The band gap of K2Na2I2O (I4/mmm) as a function of pressure

We look for the pressure at which the band gap of K2Na2I2O (I4/mmm) reaches 2.03 eV, within 0.01 eV, using r2SCAN+D3(BJ) in VASP 6.6.1. Prior to these calculations, each structure was relaxed using PBEsol. We can run at 0, 1, 2 and 4 GPa only.

Starting at 0 GPa, the calculation yields 1.98 eV. Starting from an extreme setting left just one direction open once the first value proved too low. Next in line is 1 GPa, which yields 2.04 eV. That is close enough to the target of 2.03 eV, and the search stops here. Exactly 2.03 eV should lie near 0.83 GPa, by interpolation between the runs.